## Finding a crystal with a given density among crystals that contain beryllium

Goal: among 10 crystals that contain beryllium, find one whose density is 5.4 g/cm³ within 0.5 g/cm³. Method: LDA calculations in the unnamed code, one candidate after another. The table below lists the mean atomic mass of each candidate, which is already known.

```
candidate     structure  mean atomic mass (u)
BeAu              P2_13                 103.0
BeTe        zinc blende                  68.3
BeSe        zinc blende                  44.0
BeS           rock salt                  20.5
Zn7BeO8              Cm                  37.2
BeS         zinc blende                  20.5
Ta2Be            I4/mcm                 123.6
TiBe2       cubic Laves                  22.0
Be2C       antifluorite                  10.0
BePd          CsCl type                  57.7
```

Among crystals that contain beryllium, a higher mean atomic mass mostly goes with a higher density, as earlier results show. We use this to choose among the candidates.

Starting with TiBe2, we obtain 3.5 g/cm³. This is too low, so the next candidate should have a higher mean atomic mass. We take BeSe, whose mean atomic mass is 44.0 u. It gives 4.5 g/cm³. Linear estimate from the last two results: mean atomic mass about 63.8 u. The nearest remaining candidate, BeTe at 68.3 u, gives 5.3 g/cm³. This result is within the tolerance, so this is the crystal being sought.